Problem: for HfMoO5 (C2/m), which strain along [100] under uniaxial stress brings the mean nearest-neighbour distance to 1.8720 Å within 0.0005 Å? Each trial is a PBEsol calculation in the unnamed plane-wave code. We may compute the crystal at -2.4, -1.6, -0.8 and 0 % and at no other setting.

Start at 0 %: the result is 1.8745 Å. Because stretching a crystal usually moves its atoms apart, a result that is too high calls for -1.6 % next. It gives 1.8657 Å. The last two runs, joined by a straight line, meet the target at about -0.45 %. At -0.8 %, the nearest setting, the result is 1.8720 Å. The result meets the target 1.8720 Å within the tolerance, so no further run is needed.